**The strain along [001] under uniaxial stress at which BaP2H4O4 (Ccce) reaches a desired uniaxial stress**

At which strain along [001] under uniaxial stress does the uniaxial stress of BaP2H4O4 (Ccce) reach -0.237 GPa, within 0.040 GPa? Calculations with rev-vdW-DF2 in VASP 6.6.1 answer this. We can compute the crystal only at -1, -0.5, +0.5 and +1 %.

The first run, at +0.5 %, gives 0.223 GPa. The current value is too high. It is known that more stretching needs more tensile stress, so the search shifts to -1 % and finds -0.449 GPa.

Drawing a straight line through the two latest points puts the target near -0.53 %. At -0.5 %, the nearest setting we can use, the value is -0.224 GPa. That is within the tolerance, so the search stops here.